Question: which biaxial strain in the (001) plane gives AgIO4 (I-42m) an in-plane stress of -0.9 GPa, to within 0.1 GPa? Runs with SIESTA 5.4.2 at the vdW-DF-C09 level settle it. The calculations are limited to -1, -0.5, +0.5 and +1 %.

At +0.5 %, the starting value is 0.4 GPa. -0.5 % is run next, because the value is too high and more stretching needs more tensile stress. It gives -0.5 GPa. A straight line through the last two runs reaches the target near -0.94 %. The nearest available setting, -1 %, gives -0.9 GPa. The result is within tolerance, which ends the search after three runs.